## Strain along [001] under uniaxial stress as a means of fixing the minimum direct gap of SnGeSiC (Pmn2_1)

Aim: to find the strain along [001] under uniaxial stress at which the minimum direct gap of SnGeSiC (Pmn2_1) reaches 0.78 eV, within 0.01 eV. Method: HSE06 calculations in VASP 6.6.1. Geometries were taken from a prior relaxation with PBEsol. The available settings are limited to -2, -1, 0, +1 and +2 %, and each run uses one of these.

Run 1, at 0 %, gives 0.82 eV.

The result lies above the target. A single run cannot indicate the direction of change, so a second is made at −2 %, returning 0.78 eV.

That lies within the tolerance, and no further runs are needed.